# Choice of biaxial strain in the (0001) plane for a target volume per atom in SiGe2Sn (R3m)

The question is which biaxial strain in the (0001) plane gives SiGe2Sn (R3m) a volume per atom of 24.594 Å³, allowing a deviation of 0.050 Å³. I answer it with tblite, at the GFN1-xTB level. I can only run calculations at the following settings: -3, -2, -1 and 0 %.

At −2 % the result is 24.884 Å³.

I next try −3 %, because the current value is too high and stretching a crystal usually gives it more volume. The run gives 24.596 Å³. With this value inside the tolerance, the search is complete after two runs.